# Finding the biaxial strain in the (001) plane that gives BaSiO3 (Amm2) a chosen density

The goal is the biaxial strain in the (001) plane at which BaSiO3 (Amm2) has a density of 5.30 g/cm³, to within 0.02 g/cm³. Each run uses rigid-ion Morse in LAMMPS. Calculations can be done for -2, -1, 0, +1 and +2 % and for no other setting.

We start at +1 % and get 5.22 g/cm³. The result is too low, and stretching a crystal usually lowers its density. So 0 % is the next setting. It yields 5.30 g/cm³. Close enough to the target of 5.30 g/cm³. The search ends after two runs.